# Screening crystals that contain niobium by minimum direct gap

This part of the data set looks for a crystal among 8 crystals that contain niobium whose minimum direct gap is 1.2 eV, to within 0.1 eV. Candidates are calculated one after the other with HSE06 in VASP. The table below shows the volume per atom of every candidate, as known from earlier calculations.

```
candidate              volume per atom (Å³)
NbCu3S4 (I-42m)                       19.10
KNbO3 (P4mm)                          12.92
NbCu3Te4 (I-42m)                      27.39
NbRuAs (half-Heusler)                 17.09
NbCu3Se4 (I-42m)                      22.24
LiNbO3 (R3c)                          10.51
NbAu3Te3Se (R3m)                      30.48
RbNbO3 (P4mm)                         16.53
```

For crystals that contain niobium, earlier results show that the volume per atom and the minimum direct gap mostly move in opposite directions, with a larger volume per atom usually meaning a smaller minimum direct gap. This pattern guided which candidates were tried. For NbCu3S4, the first crystal tried, the result is 1.5 eV. Since the value lies above the target, the search moves to a larger volume per atom and takes NbCu3Se4 (22.24 Å³), which yields 1.2 eV. This crystal is therefore the one the search was looking for, found after two runs.